### A screen of crystals that contain thallium for a chosen maximum zone-centre phonon frequency without LO shift

Among 12 crystals that contain thallium, we looked for one with a maximum zone-centre phonon frequency without LO shift of 103 cm⁻¹, within 20 cm⁻¹. The maximum zone-centre phonon frequency without LO shift was calculated with MACE-MPA-0+D3(BJ) in MACE, candidate by candidate. The table shows the bulk modulus of the candidates, as found in earlier calculations.

| candidate | structure | bulk modulus (GPa) |
|---|---|---|
| Ga2Tl2TeSe3 | P3m1 | 26.9 |
| TlSbO2 | P4mm | 22.4 |
| AlTlSb2 | P-4m2 | 51.5 |
| GaTlTeSe | R3m | 27.6 |
| GaTlCu2S4 | I-4 | 72.4 |
| TlCu7O4 | P2/m | 72.3 |
| GaTlSeS | P3m1 | 29.5 |
| GaTlS2 | P3m1 | 28.0 |
| TaNbTl2O6 | P4/mmm | 205.5 |
| NbTlC2 | P6_3mc | 73.5 |
| NaTlSe2 | R-3m | 39.2 |
| TlPbI3 | cubic perovskite | 21.2 |

For crystals that contain thallium, earlier data linked bulk modulus and maximum zone-centre phonon frequency without LO shift. A higher bulk modulus mostly came with a higher maximum zone-centre phonon frequency without LO shift. That guided which candidate we tried.

A first calculation on TaNbTl2O6 gave a maximum zone-centre phonon frequency without LO shift of 692 cm⁻¹. Above the target. A crystal with a lower bulk modulus was needed. We took NaTlSe2 (39.2 GPa), which gave 167 cm⁻¹. This was too high. We picked TlSbO2, with a lower bulk modulus of 22.4 GPa. The result was 426 cm⁻¹. This time the rule of thumb failed. TlSbO2 was further from the target. So bulk modulus was not all that counted, and we continued. To bring the value down, the next candidate has a lower bulk modulus: TlPbI3 (21.2 GPa). It returns 99 cm⁻¹. The crystal matched the target. We stopped here.